The aim is to find the share of Ba replaced by Pb that brings the effective electron mass of BaTe (rock salt) to 0.376 mₑ, within 0.010 mₑ. Each run is a PBE calculation in GPAW. For reference, the available settings are 0, 25, 50, 75 and 100 %, and no others.

The first run, at 100 %, gives 0.135 mₑ. Since the first run already used the outermost setting and fell short, only one side of the range is left to try. With 75 %, the value comes out at 0.141 mₑ. Continuing in the same direction, the next run is at 25 %, with a result of 0.175 mₑ. The value moved toward the target but did not reach it. Going further, to 0 %, gives 0.371 mₑ. With this, the target of 0.376 mₑ is reached within the tolerance, and no further runs are needed.